A screen of crystals that contain lanthanum by formation energy

Among 12 crystals that contain lanthanum, one was sought with a formation energy of -3.4125 eV/atom, within 0.1000 eV/atom. The PBE calculations, run in CP2K, took one candidate at a time.

Each candidate's mean atomic mass was already available and is listed below.

```
candidate     structure  mean atomic mass (u)
La2CuS4          I4/mmm                    67
NaLaO2         I4_1/amd                    48
LaZn          CsCl type                   102
La2Sn          P6_3/mmc                   132
K2LaLuS4           C2/m                    65
LaYSc2O6           P3m1                    41
NaLaZr2O6         I-42m                    44
LaCuSi         P6_3/mmc                    77
LaNbSn2O6        P4/mmm                    57
Cs2LaYZn2Te6       C2/m                   116
LaPd2Sb2         P4/nmm                   119
LaRu4P12           Im-3                    54
```

Earlier results for crystals that contain lanthanum showed that those with a higher mean atomic mass mostly had a higher formation energy, and this guided the choice.

The search began with NaLaO2, which gave -2.6226 eV/atom. With the result too high, the next pick was LaYSc2O6, whose mean atomic mass was lower at 41 u. It gave -3.3555 eV/atom. With that result, the search had found its crystal after two runs.